This search aimed to find, among 11 crystals with the wurtzite structure, one whose minimum direct gap came within 0.30 eV of 2.44 eV. Each candidate was calculated in turn with PBE using ABINIT 10.8.3.

Before the search, the formation energy of every candidate was available from earlier work, and these values were tabulated as follows.

```
candidate  formation energy (eV/atom)
AlN                            -1.414
SiGe                            0.040
CdS                            -0.656
AlSb                           -0.167
ZnS                            -0.817
BeO                            -2.740
MgO                            -2.601
MgTe                           -0.882
BN                             -1.196
SiC                            -0.268
AlP                            -0.635
```

Earlier results for crystals with the wurtzite structure showed that those with a higher formation energy mostly had a smaller minimum direct gap, and this guided the choice of candidates. For the first candidate, ZnS, the calculation gave a minimum direct gap of 2.08 eV. The value fell short of the target, and MgTe, whose formation energy of -0.882 eV/atom was lower, was calculated next. It gave 2.38 eV. It was thus the crystal the search had aimed at, and no further candidates were examined.